The aim here is to find the share of N replaced by P at which the lattice parameter b of TaNb3N4 (Pmm2) reaches 6.5754 Å, within 0.0500 Å. Calculations with PET-OMat-S in UPET provide the answer. Because runs can only be performed at 0, 25, 75 and 100 %, the question comes down to choosing among these settings.

At 0 %, the opening run comes out at 5.7902 Å. Since the opening run was already at an extreme setting and fell short, the search could only move in one direction from there. It turned next to 75 %, which yields 6.4664 Å.

The direction was right and the distance too short. Going on to 100 % gives 6.6917 Å. The search closes without a match. The target of 6.5754 Å lies between the results for 75 % and 100 %, two adjacent settings, but both miss by more than the tolerance allows. Of the pair, 75 % comes nearest with 6.4664 Å. Interpolating linearly between them puts the target at about 87 %.